The strain along [001] under uniaxial stress is varied until the density of PtIrRuMo3 (Amm2) comes to 14.374 g/cm³, within 0.010 g/cm³. The runs use PET-OMat-S in UPET. Runs can only be done at -2.4, -1.2, 0, +1.2 and +2.4 %.

The first run, at 0 %, gives 14.271 g/cm³.

So far the result is too low. It is known that stretching a crystal usually lowers its density. This points to -1.2 % as the next setting, which gives 14.325 g/cm³.

Drawing a straight line through the last two results puts the target near -2.3 %. The next run is at -2.4 %, the nearest setting available, and gives 14.378 g/cm³.

This result is close enough to the target, so no further run is needed.